For 14 crystals that contain manganese, the Fermi velocity is computed one by one with PBEsol using GPAW 26.7.0, until a value of 3.378 ×10⁵ m/s within 0.100 ×10⁵ m/s is found. In the following table, the mean nearest-neighbour distance known from earlier calculations is shown for each candidate.

\begin{tabular}{lrr}
\hline
candidate & structure & mean nearest-neighbour distance (Å) \\
\hline
MnNiRhSn & F-43m & 2.647 \\
Mn2AuIr & P4/mmm & 2.651 \\
MnPd & CsCl type & 2.661 \\
TiMnCo2 & Heusler & 2.495 \\
Mn2CdSi & P4/mmm & 2.516 \\
Mn3Ga & Fm-3m & 2.455 \\
MnCu3 & Cmmm & 2.556 \\
VMn & WC type & 2.536 \\
MnCo & Cmmm & 2.410 \\
Mn2SeS & P-6m2 & 2.477 \\
Mn2AsP & P-6m2 & 2.368 \\
MnSe & rock salt & 2.619 \\
MnAgPtGe & F-43m & 2.710 \\
MnRh2Si & Heusler & 2.570 \\
\hline
\end{tabular}

Among crystals that contain manganese, those with a larger mean nearest-neighbour distance have mostly been found to have a higher Fermi velocity as well. The choice is guided accordingly. The search is begun with VMn, for which 2.633 ×10⁵ m/s is obtained. Too low a value calls for a larger mean nearest-neighbour distance, and MnSe, with 2.619 Å, is calculated next, yielding 5.744 ×10⁵ m/s. By a straight line through the last two points, the target lies near a mean nearest-neighbour distance of 2.556 Å. MnCu3, with 2.556 Å, comes closest and gives 4.316 ×10⁵ m/s. On the basis of the results obtained and the rule by which the search was guided, the wanted crystal is expected to have a mean nearest-neighbour distance between 2.536 Å and 2.556 Å. No untried candidate falls within this range, and the search is therefore closed without a match. The closest result, 2.633 ×10⁵ m/s, was obtained for VMn.